## Choosing from sheets that contain tin by energy above the bulk

The target is an energy above the bulk of 0.454 J/m², within 0.010 J/m², among 12 sheets that contain tin. Each candidate's energy above the bulk is calculated in turn with LDA in SIESTA 5.4.2.

Previous calculations provide the layer spacing for all candidates, as follows:

| candidate | form | layer spacing (Å) |
|---|---|---|
| HfSnTe2Se2 | 2 layers | 6.38 |
| PtSnSe2S2 | 2 layers | 5.33 |
| Sn2SeS | 4 layers | 5.67 |
| CdSn5O6 | 2 layers | 4.62 |
| MgSn3O4 | 2 layers | 4.66 |
| TaSnS4 | 2 layers | 5.47 |
| SnPb2O3 | 2 layers | 4.83 |
| Pt2SnSe3S3 | 2 layers | 5.27 |
| TiSnSe3S | 3 layers | 5.88 |
| HfSnSe2S2 | 2 layers | 5.88 |
| PtSnS4 | 3 layers | 5.22 |
| Sn3Se5S | 2 layers | 5.77 |

Earlier results for sheets that contain tin show that those with a larger layer spacing mostly have a lower energy above the bulk. I used this to choose the candidates.

For TaSnS4, the first candidate, the result is 0.332 J/m². The value is too low, so a smaller layer spacing is needed. SnPb2O3, at 4.83 Å, gives 0.440 J/m². A linear estimate through the last two results puts the layer spacing at about 4.75 Å. The nearest remaining crystal, MgSn3O4 at 4.66 Å, gives 0.453 J/m². This is the crystal I was looking for, so the search ends here.